To find the share of P replaced by Sb that gives ZnSnP2 (I-42d) a density of 5.52 g/cm³ (within 0.06 g/cm³), I ran the unnamed code with PBEsol at several settings. The calculations can only be done at 0, 25, 50, 75 and 100 %, so those are the values to pick from.

First I tried 0 %. The result was 4.58 g/cm³. The value from the first run was too low, and that run already used an extreme setting. So the search can only go one way. 25 % comes next and gives 5.00 g/cm³. From the last two runs, a linear estimate gives roughly 56 %. So I ran 50 %, the nearest setting. That gave 5.33 g/cm³. A straight line through the two latest results hits the target near 64 %. The nearest setting is 75 %, and there the result was 5.56 g/cm³. This lies within the tolerance of the target. The search took four runs.